To find which of 8 crystals of space group I4/mmm reached a band gap of 3.22 eV, within 0.10 eV, candidates were calculated singly with r2SCANh in VASP 6.6.1. The atomic positions and cells came from an earlier relaxation with PBEsol.

The known mean atomic mass of the candidates is shown in the following table.

```
candidate      mean atomic mass (u)
Sr2SnO4                          51
Sr2TiBr2N2                       59
Sr2ZrO4                          47
Sr2TiI2N2                        72
Sr2TiO4                          41
Ba4ZrTiSn2O12                    56
Ba4Zr2SnPbO12                    62
Ba2SrCaZr4O12                    48
```

Previous calculations on crystals of space group I4/mmm had shown a tendency for the band gap to be smaller when the mean atomic mass was higher. That tendency guided which candidate came next.

The calculation for Sr2TiI2N2, the first candidate, gave 0.98 eV. Too low, and the search moved to a lower mean atomic mass, choosing Sr2TiBr2N2 (59 u), which gave 0.89 eV. Contrary to the rule of thumb, Sr2TiBr2N2 took the value further from the target. The mean atomic mass alone did not decide the outcome, and the search continued. With the result too low, the next pick was Sr2TiO4, whose mean atomic mass was lower at 41 u. It gave 3.24 eV. This was the crystal in question, since its value lay within the tolerance of the target.